# Finding the strain along [001] under uniaxial stress at which CdTe (zinc blende) reaches a given band gap

In this exercise we look for the strain along [001] under uniaxial stress at which CdTe (zinc blende) has a band gap of 1.249 eV, within 0.004 eV. The calculations are done with RS-DDH in VASP. We start from structures that had already been relaxed with r2SCAN. We are restricted to the settings 0, +1, +2 and +3 %, and no other runs can be performed.

We begin at 0 % and obtain 1.305 eV. With the first setting taken from one end of the range, the value it gives is too high, and so the search can only continue in one direction. Moving on to +2 %, we obtain 1.247 eV. This falls within the tolerance, and with it the search ends after two runs in all.